### Screening crystals that contain phosphorus by minimum direct gap

The question was which of 10 crystals that contain phosphorus has a minimum direct gap of 0.98 eV, within 0.05 eV. The minimum direct gap had to be calculated with LDA in CP2K for one candidate at a time.

As a starting point, here are the volumes per atom of the candidates from earlier calculations.

| candidate | structure | volume per atom (Å³) |
|---|---|---|
| B4PN3 | Pmm2 | 10.321 |
| MgSnAsP | I2_12_12_1 | 25.450 |
| PNO | I2_12_12_1 | 12.052 |
| Al5SbAs2P2 | R3m | 22.484 |
| Al5Sb2As2P | Cm | 24.061 |
| Ga4SbAsP2 | P-42m | 22.210 |
| Ga5BP6 | Cm | 18.066 |
| CaCd2P2 | P-3m1 | 21.175 |
| Al3Ga2P5 | C2 | 19.894 |
| Ga3AsP2 | I-4m2 | 20.511 |

Among crystals that contain phosphorus, a larger volume per atom has mostly gone together with a smaller minimum direct gap in earlier results, and this guided the search.

1. For PNO, the first candidate, the result was 5.63 eV.
2. Since this exceeds the target, I turned to a crystal with a larger volume per atom, namely MgSnAsP (25.450 Å³), and obtained 0.99 eV.

That result identifies the crystal I was looking for, and no further candidates were examined.